Screening of crystals with the fluorite structure for a target mean nearest-neighbour distance

To identify which of 10 crystals with the fluorite structure reaches a mean nearest-neighbour distance of 2.4760 Å within 0.0200 Å, the mean nearest-neighbour distance is calculated candidate by candidate with SevenNet-0 as implemented in SevenNet. Each candidate's mean atomic mass, already known, is given in the table below.

| candidate | mean atomic mass (u) |
|---|---|
| CoSi2 | 38.37 |
| CuIr2 | 149.33 |
| GeO2 | 34.88 |
| SbO2 | 51.25 |
| TiO2 | 26.62 |
| SiO2 | 20.03 |
| CaF2 | 26.02 |
| AuPd2 | 136.60 |
| HfO2 | 70.16 |
| CoMo2 | 83.61 |

Earlier results for crystals with the fluorite structure show that those with a higher mean atomic mass mostly have a larger mean nearest-neighbour distance. This trend was used to guide the choice of candidates. The first crystal examined is SiO2, and its mean nearest-neighbour distance is 1.9828 Å. The value is too low, and AuPd2, having a higher mean atomic mass of 136.60 u, is therefore examined. It gives 2.6831 Å. The value is too high, and CoMo2, having a lower mean atomic mass of 83.61 u, is therefore examined. It gives 2.4817 Å. With 2.4817 Å, CoMo2 meets the target, after three runs in total.